Target maximum gap near the Fermi level of SiGe2 (C2/m) and the share of Si replaced by Al that yields it

For SiGe2 (C2/m), we vary the share of Si replaced by Al until the maximum gap near the Fermi level matches 0.520 eV within 0.010 eV. All runs use SCAN in GPAW. A preceding relaxation with PBEsol provides the crystal structures used here. The available settings are limited to 0, 8.33, 12.5 and 25 %.

The search begins at 8.33 %, which gives 0.609 eV.

Since one run alone does not reveal the direction and the value is too high, we try 12.5 % next and obtain 0.522 eV. This value is within the tolerance, which ends the search.